## Tuning the volume per atom of PbTiO3 (P4mm) through the biaxial strain in the (110) plane

The aim of this part of the work was to locate the biaxial strain in the (110) plane for which the volume per atom of PbTiO3 (P4mm) equals 12.960 Å³ within a tolerance of 0.040 Å³. The calculations were carried out with PBEsol in VASP 6.6.1. Since runs are possible only at -2, -1, 0, +1 and +2 %, the answer is restricted to these values.

The search started from 0 %, which gives a value of 12.585 Å³. It is known that stretching a crystal usually gives it more volume. As the current result was too low, this pointed to +1 % as the next setting, and the run there gave 12.775 Å³. A straight line through the last two results reaches the target at about +2.0 %. The nearest available setting is +2 %, which gives 12.965 Å³. This is close enough to the target of 12.960 Å³ to fall within the tolerance, which ended the search.